**Search for the share of Cd replaced by Hg that gives CdO (rock salt) a target mean nearest-neighbour distance**

Sought: the share of Cd replaced by Hg at which the mean nearest-neighbour distance of CdO (rock salt) reaches 2.41 Å, within 0.01 Å. This is answered by calculations with r2SCAN in the unnamed plane-wave code. Calculations are possible at 0, 25, 50, 75 and 100 % and at no other setting.

A first run at 0 % gives 2.35 Å. The result from the first run, made at one end of the settings, is too low. The search is thus confined to one side, and 25 % follows. The value obtained is 2.37 Å.

The last two runs, joined by a straight line, point to about 75 %. At 75 %, the nearest available, 2.41 Å is obtained. This result lies within the tolerance, so no further runs are needed. Total: three runs.